We look for the biaxial strain in the (110) plane that gives Hf2Ti3CN4 (I4mm) a volume per atom of 10.22 Å³, within 0.02 Å³, using PBEsol calculations in Quantum ESPRESSO. Keep in mind that calculations are possible at -3, -2, -1 and 0 % only.

At 0 %, the first run gives 10.38 Å³. So far the result is too high, and it is known that stretching a crystal usually gives it more volume. The search therefore continues with -2 % and obtains 10.05 Å³. From a linear estimate based on the last two runs, the target lies near -1.0 %. The closest setting we can use is -1 %, giving 10.21 Å³. This result lies within the tolerance, and the search ends here.